The question was which of 12 crystals of space group P3m1 had a mean nearest-neighbour distance of 2.465 Å, within 0.020 Å. We calculated the mean nearest-neighbour distance one candidate at a time, with rev-vdW-DF2 in VASP.

Each candidate came with a known mean atomic mass, shown below.

| candidate | mean atomic mass (u) |
|---|---|
| Re2W2Se7S | 110 |
| NbMo3Te5Se3 | 105 |
| Ti5Ge3Sn3C5 | 55 |
| GaInBiCl | 107 |
| GaGe2SbSe5 | 81 |
| PtMoTe2Se2 | 117 |
| Bi3Sb3Se4S2 | 114 |
| NbWSeS3 | 75 |
| GaGe2SbS5 | 55 |
| ReMoSe3S | 92 |
| GaGe2SbTe5 | 108 |
| TiWTe3Se | 116 |

Earlier results for crystals of space group P3m1 showed a pattern. Those with a higher mean atomic mass mostly had a larger mean nearest-neighbour distance. This guided the choice.

The first candidate was Ti5Ge3Sn3C5. Its mean nearest-neighbour distance came out as 2.190 Å. The value fell short, so we moved to a higher mean atomic mass. ReMoSe3S, at 92 u, gave 2.498 Å. We drew a straight line through the last two results. It reached the target at a mean atomic mass of about 88 u. The closest remaining candidate was GaGe2SbSe5 (81 u). It gave 2.736 Å. GaGe2SbSe5 moved the result away from the target, contrary to the rule. Other things besides mean atomic mass mattered. The search went on. Since the result is above the target, we look for a lower mean atomic mass. NbWSeS3, at 75 u, gives 2.467 Å. That result lay within the tolerance. This was the crystal looked for, found after four runs.